Runs with PBE+D3(BJ) in GPAW 26.7.0 determine at which pressure the lattice parameter c of Cd4SeS3 (Cm) comes to 7.149 Å, within 0.010 Å. The available settings are limited to 0, 2, 4 and 6 GPa.

A first run at 0 GPa yields 7.235 Å. So far the result is too high, and because pressure usually shortens the lattice parameters, the search moves to 4 GPa: 7.079 Å.

By a straight line through the last two runs, the target lies near 2.2 GPa. At 2 GPa, the nearest available setting, the result is 7.152 Å. This is within the tolerance. The search is complete after three runs.

Each run described above appears in the following table, in chronological order.

| pressure (GPa) | c (Å) |
|---|---|
| 0 | 7.235 |
| 4 | 7.079 |
| 2 | 7.152 |